Calculations with PBE in CP2K 2026.2 are used to find the pressure at which CaTiO3 (cubic perovskite) has a volume per atom of 11.730 Å³. A deviation of up to 0.020 Å³ is accepted. The available settings are 0, 1.5, 3 and 6 GPa, and no others can be run.

At 1.5 GPa, the first value is 11.647 Å³.

The current result is too low, and pressure lowers the volume per atom. The search therefore continues with 0 GPa, which gives 11.744 Å³.

This is within the tolerance. The search is complete.